### Search over strain along [001] under uniaxial stress for a specified transverse strain of Cr2NiSe4 (spinel)

At what strain along [001] under uniaxial stress does Cr2NiSe4 (spinel) have a transverse strain of -0.264 %, within 0.050 %? This is determined by calculation, using MACE-MPA-0 in MACE 0.3.16. Calculations can only be run at the following settings: -1.5, -0.75, +0.75 and +1.5 %.

The initial run was made at -0.75 % and gave 0.266 %. It is known that a crystal that is stretched in one direction usually shrinks across it. As the present value is too high, the next run uses +1.5 %, which returns -0.521 %. The last two runs, joined by a straight line, point to about +0.77 %. The run at +0.75 %, the nearest available, gives -0.263 %. The value falls within tolerance, which concludes the search after three runs.